Finding the pressure that gives W5MoN6 (P-6m2) a chosen volume per atom

The aim is to find the pressure at which W5MoN6 (P-6m2) has a volume per atom of 9.925 Å³, within 0.020 Å³. Each run is a PET-OMAD-S calculation in UPET. The search is limited to the settings 0, 5, 10 and 20 GPa, since runs are possible there and nowhere else.

The first setting is 0 GPa, and it gives 10.073 Å³. So far the result is too high. It is known that pressure lowers the volume per atom. This points to 5 GPa as the next setting, which gives 9.934 Å³. The target is met at 5 GPa, where the value is 9.934 Å³. The search needed two runs.